Calculations with PBE in VASP were used to determine the biaxial strain in the (11-20) plane for which Ti3SiC2 (P6_3/mmc) reaches a density of 4.54 g/cm³, within 0.01 g/cm³. The available runs are restricted to -0.75, 0, +0.75 and +1.5 %, and intermediate settings were not computed.

A first calculation at +0.75 % yields 4.43 g/cm³. It is known that stretching a crystal usually lowers its density. As the value so far is too low, the search turned to 0 %, where the result was 4.48 g/cm³.

By a linear estimate from the last two results the target lies near -0.90 %, so the next run was at -0.75 %, the closest available, giving 4.53 g/cm³. This lies within the tolerance around the target of 4.54 g/cm³, so the search ends after three runs.